The search looks for the pressure that brings the band gap of GeSnO3 (Amm2) to 2.5 eV within 0.1 eV, using HSEsol calculations in VASP. Before these calculations, each structure was relaxed with PBE. The available settings are 0, 2.5, 5 and 7.5 GPa. Runs at other settings are not possible.

A first run at 7.5 GPa yields 2.9 eV.

The first run was made at an end of the range, and its value exceeds the target. This leaves settings on one side only, and 5 GPa, run next, gives 2.7 eV.

The last two runs give a linear estimate of about 2.5 GPa, so the next run is at 2.5 GPa, the nearest available setting. It gives 2.5 eV.

The tolerance is met, which completes the search after three runs.